On the pressure needed for a given maximum atomic spin moment in Fe7NiB4 (Amm2)

For Fe7NiB4 (Amm2), the aim is a maximum atomic spin moment of 1.981 μB, within 0.007 μB, and the pressure needed for it is sought through calculations with PBEsol in VASP 6.6.1. Structural relaxation preceded these calculations and was done with PBE. Runs could be performed at 0, 2.5, 5 and 10 GPa and at no other settings.

The first run, at 0 GPa, gives 2.054 μB. With the first run placed at the extreme end of the range and its result too high, the search could only move in one direction. 5 GPa was therefore tried next, giving 1.981 μB. Since this is within the tolerance of the target value, the search was complete after two runs.